The question is which of 15 crystals of space group Pnma reaches a longitudinal speed of sound of 3.2 km/s, to within 0.2 km/s. Each candidate is calculated separately with MACE-MPA-0, using MACE 0.3.16. From earlier calculations, the volume per atom of every candidate is already known:

```json
[
  {"candidate": "PdSi", "volume per atom (Å³)": 14.71},
  {"candidate": "ZrGeO3", "volume per atom (Å³)": 12.94},
  {"candidate": "MgRuO3", "volume per atom (Å³)": 10.34},
  {"candidate": "CuPSe", "volume per atom (Å³)": 19.69},
  {"candidate": "PtSi", "volume per atom (Å³)": 15.18},
  {"candidate": "MnCo2B", "volume per atom (Å³)": 9.65},
  {"candidate": "TlAgS", "volume per atom (Å³)": 25.74},
  {"candidate": "Ba2CdO3", "volume per atom (Å³)": 19.01},
  {"candidate": "SrH2", "volume per atom (Å³)": 15.18},
  {"candidate": "ZrTaSi", "volume per atom (Å³)": 17.86},
  {"candidate": "BaGaBO4", "volume per atom (Å³)": 13.10},
  {"candidate": "MnAsS", "volume per atom (Å³)": 20.80},
  {"candidate": "CsBaBr3", "volume per atom (Å³)": 43.79},
  {"candidate": "HfNbSi", "volume per atom (Å³)": 17.60},
  {"candidate": "Ga2SiO5", "volume per atom (Å³)": 11.71}
]
```

For crystals of space group Pnma, earlier results give a useful rule: when the volume per atom is larger, the longitudinal speed of sound is mostly lower. The choice below follows this rule.

We start with PtSi, which gives 4.8 km/s. This is too high, so the next candidate should have a larger volume per atom. We take TlAgS, whose volume per atom is 25.74 Å³. It gives 2.3 km/s. From the last two results, a straight line points to a volume per atom near 21.94 Å³. MnAsS is nearest among those left, with 20.80 Å³, and gives 3.1 km/s. The result lies within the tolerance around the target, which makes this crystal the answer to the search.